Goal: find the strain along [100] under uniaxial stress that gives BaSrTi2O6 (I4mm) a maximum zone-centre phonon frequency without LO shift of 765 cm⁻¹, to within 1 cm⁻¹. Each run is a PBEsol calculation in VASP. We can only run the calculations at 0, +1.5, +3 and +4.5 %.

A first calculation at 0 % returns 792 cm⁻¹. The first run used an end setting and gave a value that was too high. Only settings on one side remain. The next is +3 %, which gives 774 cm⁻¹.

From the last two runs, a straight line hits the target at roughly +4.5 %. At +4.5 %, the closest setting, the result is 765 cm⁻¹. That is close enough to 765 cm⁻¹. The search stops after three runs.

The runs appear below in the order in which they were done.

```
strain (%),"max. phonon at Γ, no LO shift (cm⁻¹)"
0,792
3,774
4.5,765
```